# Matching a target formation energy within crystals that contain arsenic

Which of 11 crystals that contain arsenic reaches a formation energy of -1.417 eV/atom within 0.060 eV/atom? We answer this by calculating each candidate in turn with PBE+U in VASP 6.6.1.

We start from the mean atomic mass, which the table gives for each candidate.

```
candidate	mean atomic mass (u)
FeNi2As2O9 (P1)	33.36
Li20Gd2ErAs6 (Fm-3m)	36.90
Na3Eu3GeAs4 (P6_3mc)	81.56
BaNi2As2O8 (R-3)	40.97
NaCoAsO4 (R-3)	31.55
EuIr2As2 (P3_221)	137.25
Gd2NiAs2 (P6_3/mmc)	104.61
GdPt3IrAs6 (C2/c)	125.84
Mn3AsO4F3 (R3)	32.79
RbMnAsO4 (Pnma)	39.90
CoPbAsO5 (C2/m)	52.63
```

Earlier results for crystals that contain arsenic show that those with a higher mean atomic mass mostly have a higher formation energy. This guides the choice of candidates.

1. Our first calculation, on RbMnAsO4, returns -2.007 eV/atom.
2. Too low. The next candidate, Na3Eu3GeAs4, has a higher mean atomic mass (81.56 u) and yields -0.738 eV/atom.
3. From a linear estimate, the target lies at a mean atomic mass of about 59.27 u. Among the candidates left, CoPbAsO5 is closest with 52.63 u, giving -1.441 eV/atom.

With this result the search finds its crystal and stops after three runs.